This part of the report searches for the strain along [110] under uniaxial stress that gives N (Pa-3) a minimum direct gap of 7.015 eV, within 0.004 eV, based on calculations with LDA in GPAW 26.7.0. The geometries were not relaxed as part of these calculations, but had been relaxed beforehand with rev-vdW-DF2. Only the settings -3.6, -2.4, -1.2 and 0 % were available for the runs.

The first run, at −2.4 %, gives 7.028 eV. This is too high, and one run alone does not show which way to go, so a second run was made at 0 %, which gives 7.146 eV. Because the last step was in the wrong direction, −3.6 %, on the opposite side, was tried next, and it gives 7.017 eV. That is within the tolerance, so this run concluded the search.